# Matching a target minimum optical phonon frequency among crystals of space group R3m

The search covers 14 crystals of space group R3m. The goal is a minimum optical phonon frequency of 14.98 cm⁻¹, within 3.00 cm⁻¹. Each candidate is calculated in turn with SevenNet-0 in SevenNet. Earlier calculations provide the bulk modulus of every candidate. The table shows them.

| candidate | bulk modulus (GPa) |
|---|---|
| Zn2Al2CdO6 | 149.21 |
| Zn5Te4Se | 44.77 |
| BaPbSeS | 40.34 |
| Si8Ge5C | 75.97 |
| Zn2In2CdO6 | 126.95 |
| LiHg5O3F5 | 49.73 |
| Zn2Ga2CdO6 | 143.74 |
| Al2SbAs | 54.98 |
| Zn4HgS5 | 64.08 |
| TiCrCo2Sb2 | 109.65 |
| ZrHfSeC | 144.52 |
| MgZn3Se4 | 54.09 |
| CaZnFe4O8 | 134.43 |
| Ti4CrFe2Pt | 193.86 |

Earlier results for crystals of space group R3m show that a higher bulk modulus mostly goes with a higher minimum optical phonon frequency. This guides the choice among the candidates.

1. The search starts with Si8Ge5C. The result is 44.99 cm⁻¹.
2. The result lies above the target. Next is BaPbSeS, with a lower bulk modulus of 40.34 GPa. It gives 16.75 cm⁻¹.

This is the crystal that was sought. The search ends.